This search looks for the biaxial strain in the (0001) plane at which the density of Ru (hcp) equals 12.545 g/cm³, with a tolerance of 0.030 g/cm³. The calculations are done with PBEsol in GPAW. Results can be obtained at 0, +0.75, +1.5 and +2.25 %, but not at intermediate settings.

At +2.25 %, the starting point, the result is 12.228 g/cm³. So far the result is too low. It is known that stretching a crystal usually lowers its density. The search therefore moves to +1.5 %, which gives 12.358 g/cm³. By a linear estimate from the two most recent runs, the target lies at about +0.42 %. At +0.75 %, the nearest available setting, the result is 12.490 g/cm³. The direction was right and the step too short. At 0 %, further on, the value is 12.624 g/cm³. No available setting reaches the target of 12.545 g/cm³ within the tolerance. It lies between the results for the neighbouring settings 0 % and +0.75 %. The closer of these is +0.75 %, which gives 12.490 g/cm³. By linear interpolation, the target would be reached at about +0.44 %.